**Screening crystals that contain silicon for a specified static permittivity**

Out of 13 crystals that contain silicon, I looked for one with a static permittivity of 4.8, within 0.4. Each candidate was calculated in turn using r2SCAN in the unnamed plane-wave code.

The following table shows the band gap of each candidate, which was obtained in earlier calculations.

```
candidate,band gap (eV)
Si5PbN8 (R-3m),1.48
Mg2SiSnN4 (P2_1),2.79
SiO2 (I-42d),6.57
ZnCu2SiS4 (Pmn2_1),1.79
SiGeO4 (C222_1),5.20
Si9Ge3N16 (P1),4.56
BaNa2SiS4 (I-42m),3.35
SiSnC2 (P3m1),1.98
SiO2 (P3_121),6.60
ZnSiN2 (P2_1/c),3.63
Sr2SiGeO6 (Fm-3m),2.09
Ge2SiN4 (P2_1/m),3.47
Si3SnO8 (C2/m),4.32
```

Previous results indicate that, for crystals that contain silicon, those with a larger band gap tend to have a lower static permittivity. I used this to select the candidates.

For the first candidate, SiSnC2, the static permittivity is 11.4. The value is above the target, so the next candidate has a larger band gap. This is Si9Ge3N16 (4.56 eV), which gives 8.0. Since the result is too high, I moved to SiO2 (I-42d), whose band gap is larger at 6.57 eV, and this gives 3.8. As this is too low, a crystal with a smaller band gap was needed, and SiGeO4, at 5.20 eV, gives 4.6. As this falls within the tolerance, this crystal is the one sought, and no further crystals were examined.